Using PET-OMAD-S in UPET, we look for the thickness of a film with (10-10) faces at which the mean nearest-neighbour distance of SnPb2Te2Se (P-3m1) equals 2.939 Å to within 0.004 Å. We can run the calculation at 3.8, 7.7, 11.5 and 15.4 Å, and at no other setting.

A first run at 11.5 Å yields 2.979 Å. Since the result is too high and the direction is not yet known, a second run follows at 15.4 Å, giving 2.980 Å. That step moved away from the target. The next run is at 3.8 Å, on the other side, and gives 2.902 Å. Since the results at 3.8 Å and 11.5 Å bracket the target, the next run is at 7.7 Å, between the two. This gives 2.941 Å. Since this is within the tolerance, we stop here.